Finding the thickness of a film with (010) faces that gives WMo (Cmmm) a chosen density of states near the Fermi level

The question here is at which thickness of a film with (010) faces the density of states near the Fermi level of WMo (Cmmm) reaches 0.78 states/eV per atom, within 0.01 states/eV per atom. We answer it with PBEsol calculations in Quantum ESPRESSO 7.5. Keep in mind that runs are possible only at 4.4, 6.7, 8.9 and 11.1 Å, and at no other setting.

Starting at 6.7 Å, we get 0.89 states/eV per atom.

The result is too high, and we need a second point to know which way to move. At 4.4 Å we get 1.06 states/eV per atom.

The last step took us further from the target, so we switch sides and run at 11.1 Å. The result is 0.78 states/eV per atom.

That is within the tolerance of the target, so the search ends here.